## Tuning the density of Ti4CN3 (C2/m) through the biaxial strain in the (001) plane

Using r2SCAN in VASP, we look for the biaxial strain in the (001) plane that brings the density of Ti4CN3 (C2/m) to 5.150 g/cm³, within 0.009 g/cm³. Now, runs can be done at 0, +0.75, +1.5 and +2.25 %, but not at any other setting.

We start at 0 %, which gives 5.266 g/cm³. The value so far is too high, and since stretching a crystal usually lowers its density, the next setting to try is +0.75 %, which gives 5.207 g/cm³. Drawing a straight line through the last two points puts the target near +1.47 %, so we go to +1.5 %, the closest available setting, and get 5.150 g/cm³. So we have hit the target of 5.150 g/cm³ within the tolerance, and it took three runs in total.